# Finding a crystal with a chosen formation energy among crystals that contain sulfur

Which of 10 crystals that contain sulfur has a formation energy of -0.1968 eV/atom, within 0.0300 eV/atom? To answer this, candidates are calculated one after another with PET-OMat-S+D3(BJ) in UPET 0.3.1. Earlier calculations provide the volume per atom of each candidate, as listed below.

```
candidate             volume per atom (Å³)
WMoS4 (P-6m2)                       17.556
Ga2TeS (R3m)                        25.721
Ga4Se3S (R3m)                       23.692
W4TeSe6S (Cm)                       20.295
Sn3Se2S4 (P-1)                      23.794
WMo3S8 (Cm)                         17.511
Ga6In6TeSe5S6 (P31m)                25.780
BiSb2AsS6 (Cm)                      23.560
ZrHfSe2S2 (P3m1)                    23.053
HgS (zinc blende)                   25.939
```

Earlier results for crystals that contain sulfur show that those with a larger volume per atom mostly have a higher formation energy. This was used to guide the choice of the next candidate.

The first calculation, for WMoS4, gives -0.9816 eV/atom.

This is too low, so a crystal with a larger volume per atom is next: Sn3Se2S4, whose volume per atom is 23.794 Å³. It gives -0.4884 eV/atom.

The result is below the target, so we choose a crystal with a larger volume per atom, namely HgS (25.939 Å³). It gives -0.1940 eV/atom.

The result matches the target of -0.1968 eV/atom within the tolerance, so this crystal is the one sought.